### Finding the pressure at which AlHgO2 (R-3m) reaches a target Fermi velocity

At which pressure does the Fermi velocity of AlHgO2 (R-3m) reach 3.764 ×10⁵ m/s, within 0.020 ×10⁵ m/s? Calculations with rVV10 in VASP are used to find it. Before these calculations, all structures were relaxed with PBEsol. The choice of setting is restricted to 0, 2, 4 and 8 GPa.

The search begins at 0 GPa, which gives 3.589 ×10⁵ m/s. The value from the first run, taken at a range limit, is under the target. The search continues on the one open side with 2 GPa, which gives 3.682 ×10⁵ m/s. A linear estimate from the last two runs puts the target near 3.8 GPa. The next run is at 4 GPa, the closest setting available, and gives 3.766 ×10⁵ m/s. This is within the tolerance, and the search ends after three runs.